Looking among films that contain boron for a given density of states near the Fermi level

We want to find, among 12 films that contain boron, a crystal whose density of states near the Fermi level is 0.144 states/eV per atom, allowing 0.020 states/eV per atom. The density of states near the Fermi level is calculated for one candidate after another with PBE in GPAW. Before choosing, we list the mean nearest-neighbour distance of each candidate, which earlier calculations have already provided.

| candidate | crystal structure | film | mean nearest-neighbour distance (Å) |
|---|---|---|---|
| LaB12(001) | Fm-3m | 3.8 Å | 1.737 |
| Ta2V3B10(11-20) | – | 8 Å, Ta at the surface | 1.897 |
| ScBN2(100) | C2/m | 10.1 Å | 1.647 |
| MgB2(11-20) | P6/mmm | 4.6 Å | 1.914 |
| V2BC(110) | P4/mmm | 6.3 Å | 2.056 |
| MoB2(11-20) | R-3m | 7.5 Å | 1.899 |
| Ni2B(101) | I4/mcm | 8.1 Å | 2.049 |
| Sc2BC2(110) | I4/mmm | 4.7 Å | 1.768 |
| ZrTaB2(10-10) | R-3m | 4.8 Å | 2.095 |
| TiTaB2(10-10) | R-3m | 4.7 Å | 2.200 |
| Be2B(110) | antifluorite | 9.7 Å | 1.942 |
| W2B(101) | I4/mcm | 5.4 Å | 2.302 |

For films that contain boron, earlier results suggest that where the mean nearest-neighbour distance is larger, the density of states near the Fermi level is mostly higher as well. That points us toward the next candidate.

1. We start with ZrTaB2(10-10), which gives 0.681 states/eV per atom.
2. That is too high, so we turn to a crystal with a smaller mean nearest-neighbour distance: ScBN2(100), whose mean nearest-neighbour distance is 1.647 Å. It gives 0.152 states/eV per atom.

So this is the crystal in question, and no further candidates need to be checked.